Calculations with SevenNet-0 in SevenNet 0.13.0, done one candidate at a time, were used to find which of 15 iron-doped crystals has a change in volume per atom of 1.41 %, within 0.10 %. Each candidate already has a calculated distance to the site's neighbours from earlier work. These are the values:

| candidate | crystal structure | defect | mean distance to neighbours (Å) |
|---|---|---|---|
| Si3GeO8 | Immm | Fe-doped, cell of 36 atoms | 1.95 |
| GaInN2 | Cm | Fe-doped, cell of 36 atoms | 1.99 |
| Li3Al2Pd3 | Pmm2 | Fe-doped, cell of 32 atoms | 2.69 |
| KNaVF6 | F-43m | Fe-doped, cell of 36 atoms | 1.96 |
| SrTiO3 | R3m | Fe-doped, cell of 35 atoms | 2.00 |
| HfCoNiSi2 | I-4m2 | Fe-doped, cell of 25 atoms | 2.24 |
| MnSe | R-3m | Fe-doped, cell of 28 atoms | 2.71 |
| NbAl10Mo | P312 | Fe-doped, cell of 36 atoms | 2.76 |
| HfTiPb2O6 | Pmm2 | Fe-doped, cell of 40 atoms | 2.01 |
| Al | fcc | Fe-doped, cell of 36 atoms | 2.76 |
| AlB2 | P6/mmm | Fe-doped, cell of 24 atoms | 2.30 |
| NiSi | Pnma | Fe-doped, cell of 32 atoms | 2.48 |
| TiNbRu2 | Heusler | Fe-doped, cell of 32 atoms | 2.62 |
| Ta2NiO6 | P4_2/mnm | Fe-doped, cell of 36 atoms | 2.16 |
| Co2Si | Pnma | Fe-doped, cell of 24 atoms | 2.53 |

Previous results for iron-doped crystals say that a larger distance to the site's neighbours mostly means a smaller change in volume per atom, at least within this group. The search relies on that. Starting with Fe-doped HfTiPb2O6, the change in volume per atom comes out as 1.30 %. That is below target. Next is Fe-doped GaInN2, with a smaller distance to the site's neighbours of 1.99 Å. Result: −0.04 %. Contrary to the rule of thumb, Fe-doped GaInN2 lands further from the target, so more than distance to the site's neighbours matters. Since the value is too low, a smaller distance to the site's neighbours is needed. Fe-doped Si3GeO8, with 1.95 Å, gives 2.71 %. Above target, so the next candidate has a larger distance to the site's neighbours: Fe-doped KNaVF6 at 1.96 Å. It gives 1.43 %. This crystal meets the target within the tolerance. Total: four runs.